Locating a target band gap for Ga3As2P (P3m1) by scanning the pressure

Using VASP 6.6.1 at the PBE level, we search for the pressure that brings the band gap of Ga3As2P (P3m1) to 0.681 eV within 0.009 eV. We considered exclusively the values 0, 2, 4 and 6 GPa.

We start at 0 GPa and obtain 0.492 eV. Starting from the outermost setting produced a result that was too low. This leaves one side of the range, and 2 GPa is tried next, giving 0.613 eV.

A straight line through the last two runs reaches the target near 3.1 GPa. The nearest available setting, 4 GPa, gives 0.663 eV. The last step went the right way but not far enough, so 6 GPa is next. It gives 0.709 eV. Since neither 4 GPa nor 6 GPa gives a result within the tolerance, no setting is found, even though these neighbours bracket the target of 0.681 eV. The closest is 4 GPa, at 0.663 eV. By linear interpolation, the target corresponds to about 4.8 GPa.